**Searching films that contain selenium for a crystal with the minimum direct gap I need**

Here 10 films that contain selenium are screened for a minimum direct gap of 2.314 eV, with a tolerance of 0.060 eV, by calculating one candidate after the other with PBEsol in VASP 6.6.1. From earlier calculations, the mean nearest-neighbour distance of each candidate is already known:

| candidate | crystal structure | film | mean nearest-neighbour distance (Å) |
|---|---|---|---|
| ZnSe(10-10) | wurtzite | 3.4 Å | 2.37 |
| Mg2Zn2SeS3(11-20) | P3m1 | 9.8 Å | 2.34 |
| HgSe(110) | zinc blende | 4.3 Å | 2.58 |
| Cd3Se2S(010) | Imm2 | 19.1 Å | 2.55 |
| CdPbSeS(11-20) | R3m | 6.0 Å | 2.54 |
| MgZn3SeS3(010) | Cm | 5.8 Å | 2.30 |
| Cd3TeSeS(100) | Imm2 | 4.4 Å | 2.54 |
| Na2CdSnSe4(010) | C2/m | 9.9 Å | 2.68 |
| Mg3TeSeS(11-20) | P3m1 | 8.5 Å | 2.50 |
| Cd4Te2SeS(010) | Cm | 8.8 Å | 2.59 |

Among films that contain selenium, earlier results indicate that a larger mean nearest-neighbour distance usually goes with a smaller minimum direct gap. That trend is used to guide the search.

Starting with HgSe(110), the calculation gives 1.123 eV. That is too low, so the next candidate should have a mean nearest-neighbour distance that is smaller: ZnSe(10-10), with 2.37 Å. It gives 2.284 eV. That matches the target of 2.314 eV, and the search ends after two runs.